We look for the biaxial strain in its plane that gives As4Se3S3 (single layer) a film height of 5.935 Å, within 0.010 Å. Each run is a PET-OMat-S calculation in UPET. Runs were possible at a fixed set of settings only. These were -1, 0, +1 and +2 %.

We start at 0 %. The result is 5.817 Å.

The result is below the target. We need a second point to learn the direction. At +1 %, we get 5.725 Å.

Draw a straight line through the last two points. It reaches the target near -1.3 %. At -1 %, the nearest option, the result is 5.932 Å.

This is close enough to the target of 5.935 Å. The search stops after three runs.

For reference, the table shows each run from the search above, in the order they were made.

| strain (%) | height (Å) |
|---|---|
| 0 | 5.817 |
| 1 | 5.725 |
| -1 | 5.932 |